The aim here is to find at which pressure the band gap of Na2TaNbO6 (Pmm2) comes to 2.04 eV, within 0.01 eV. I answer this with PBEsol calculations in VASP. Calculations can be carried out only at the following settings: 0, 3, 6, 9 and 12 GPa.

My first run used 0 GPa and gave a value of 1.93 eV. My first run, at an end of the range of settings, fell short of the target. With every remaining setting on one side of it, I continued with 3 GPa and obtained 1.96 eV. The last two runs, joined by a straight line, point to about 11.0 GPa. At 12 GPa, the closest available setting, I obtained 2.04 eV. The result agrees with the target within the tolerance, and the search was complete after three runs.

The table below lists all the runs described above in the order in which I carried them out.

```
pressure (GPa)	band gap (eV)
0	1.93
3	1.96
12	2.04
```